## Target minimum direct gap among crystals of four elements

The minimum direct gap was to come to 0.884 eV, within 0.040 eV, for one of 10 crystals of four elements. The candidates were calculated singly with PBE+D3(BJ) in GPAW.

The table below lists the formation energy of each candidate, taken from earlier calculations.

```
candidate	formation energy (eV/atom)
Sc2TeSeS (R3m)	-1.604
Zr3SnSe7S (P3m1)	-1.147
WMo3Se2S6 (P-6m2)	-0.896
WMoSe3S (Pmn2_1)	-0.704
AlInSbP (P3m1)	-0.172
YAgH4O4 (P2/m)	-1.469
Al2BiPO8 (P222)	-1.711
InBi2SbS6 (Cm)	-0.444
MgPbSeS (P-6m2)	-0.693
Al2SbPO8 (P222)	-1.876
```

Among crystals of four elements, earlier results had shown that the minimum direct gap was mostly smaller where the formation energy was higher. The candidates were picked with this in mind.

The search began with WMo3Se2S6, which gave 0.835 eV. This was too low, so a crystal with a lower formation energy came next: YAgH4O4, whose formation energy was −1.469 eV/atom. It gave 1.721 eV. Since the value exceeded the target, Zr3SnSe7S, with its higher formation energy of −1.147 eV/atom, was taken next, giving 0.857 eV. Its result matched 0.884 eV within the tolerance, which made it the crystal looked for.